We have been working through 9 crystals of space group Fm-3m that contain platinum to find one with a Young's modulus of 153 GPa, within 9 GPa, by calculating the Young's modulus of each candidate in turn with PET-OMat-S in UPET 0.3.1.

Earlier calculations have already given the volume per atom for every candidate, and these values are collected in the following table.

| candidate | volume per atom (Å³) |
|---|---|
| CoNi6Pt | 11.5 |
| FeNi6Pt | 11.6 |
| K2PtCl6 | 27.9 |
| MnFePt6 | 15.0 |
| CuPt7 | 15.2 |
| Rb2PtCl6 | 29.8 |
| CoPt7 | 15.2 |
| Pt7Sb | 16.2 |
| NiCu6Pt | 12.2 |

Since earlier work on crystals of space group Fm-3m that contain platinum found that a larger volume per atom usually accompanies a lower Young's modulus, the candidates were chosen with this in mind.

Our starting point was FeNi6Pt, for which the calculation gave 240 GPa. With the value above the target, we moved to Pt7Sb, whose volume per atom of 16.2 Å³ is larger, and found 90 GPa. A straight line through the last two results puts the target at a volume per atom of about 14.3 Å³. Of the remaining candidates, MnFePt6 comes nearest with 15.0 Å³, and it gave 203 GPa. This is too high, so we turned next to a crystal with a larger volume per atom, namely CuPt7, whose volume per atom is 15.2 Å³. It gave 152 GPa. That matches the target of 153 GPa, and the search was complete.